**Searching films with (111) faces for a target electron affinity**

Search among 14 films with (111) faces for one with an electron affinity of 3.271 eV, with a tolerance of 0.200 eV. The electron affinity of each candidate is calculated in turn, with PBE in CP2K.

The table below collects the band gap of each candidate, known from previous calculations.

| candidate | crystal structure | film | band gap (eV) |
|---|---|---|---|
| Cs2SnI6(111) | Fm-3m | 20.9 Å | 0.309 |
| CeO2(111) | fluorite | 9.3 Å | 1.748 |
| Ca2OsH6(111) | Fm-3m | 12.4 Å | 2.709 |
| Cu2O(111) | Pn-3m | 7.5 Å | 0.524 |
| K2PtBr6(111) | Fm-3m | 5.8 Å | 1.576 |
| CaClF(111) | – | 8 Å, F at the surface | 4.602 |
| CaBrCl(111) | – | 8 Å, Br at the surface | 4.942 |
| Cd3Br2F4(111) | – | 10 Å, Br at the surface | 2.046 |
| Si(111) | diamond | 6.3 Å, H-capped | 1.635 |
| BaF2(111) | fluorite | 10.8 Å | 6.105 |
| CaICl(111) | – | 8 Å, I at the surface | 4.245 |
| K2PdCl6(111) | Fm-3m | 23.0 Å | 1.190 |
| Cd3H2F4(111) | – | 10 Å, H at the surface | 2.257 |
| CaCl2(111) | – | 8 Å, Cl at the surface | 5.148 |

For films with (111) faces, past results show a larger band gap usually together with a smaller electron affinity. Candidates are picked accordingly.

For K2PdCl6(111), the first candidate, the calculated electron affinity is 5.661 eV. Above target, so the next pick is CaICl(111), whose band gap, 4.245 eV, is larger. Result: 2.963 eV. Since this falls short, a candidate with a smaller band gap is chosen: Ca2OsH6(111) (2.709 eV), which returns 1.064 eV. Ca2OsH6(111) moves the value away from the target, contrary to the rule of thumb. The band gap alone does not decide the outcome, so the search continues. With the value too low, K2PtBr6(111) comes next for its smaller band gap of 1.576 eV, and it gives 4.696 eV. The two most recent results, joined by a straight line, point to a band gap of roughly 2.021 eV. Cd3Br2F4(111), with 2.046 eV, is the nearest remaining candidate, and its calculation gave 5.268 eV. Moving on, since the result for Cd3Br2F4(111) went away from the target and does not fit the tendency. The band gap does not settle everything. With the value too high, Cd3H2F4(111) comes next for its larger band gap of 2.257 eV, and it gives 3.317 eV. Close enough to 3.271 eV. This crystal is the one, found after six runs.